**Searching crystals of space group Cm that contain nitrogen for a target density**

The aim is to identify one of 10 crystals of space group Cm that contain nitrogen with a density of 5.305 g/cm³, accurate to 0.300 g/cm³, and PBEsol calculations in GPAW 26.7.0 are carried out candidate by candidate.

Each candidate's mean atomic mass, known from the outset, is collected in the table that follows.

<table>
<tr><th>candidate</th><th>mean atomic mass (u)</th></tr>
<tr><td>TiWN</td><td>81.90</td></tr>
<tr><td>ZrWN</td><td>96.36</td></tr>
<tr><td>YSc4InN6</td><td>38.97</td></tr>
<tr><td>TaNb3VN5</td><td>58.06</td></tr>
<tr><td>Al2AsN</td><td>35.72</td></tr>
<tr><td>AlIn5As2N4</td><td>67.25</td></tr>
<tr><td>HfWN</td><td>125.45</td></tr>
<tr><td>Nb3V2N5</td><td>45.06</td></tr>
<tr><td>B2PN</td><td>16.65</td></tr>
<tr><td>SiGeSnN4</td><td>39.35</td></tr>
</table>

Since earlier results for crystals of space group Cm that contain nitrogen show that those with a higher mean atomic mass mostly have a higher density, the mean atomic mass of each candidate offered a guide to where its density would lie. Beginning with B2PN, one obtains a density of 3.241 g/cm³. Because the last value is too low, Al2AsN is chosen next for its higher mean atomic mass of 35.72 u, yielding 3.825 g/cm³. A straight line through the last two results puts the target at a mean atomic mass of about 84.05 u. Of the remaining candidates, TiWN comes nearest with 81.90 u, and it gives 11.472 g/cm³. Joining the last two results by a straight line suggests a mean atomic mass near 44.66 u. The nearest remaining candidate is Nb3V2N5, with 45.06 u, for which the result is 7.641 g/cm³. The value lies above the target, which points to a candidate whose mean atomic mass is lower. For YSc4InN6, with 38.97 u, the result is 5.439 g/cm³. This crystal is therefore the one that was sought, and the search ended there.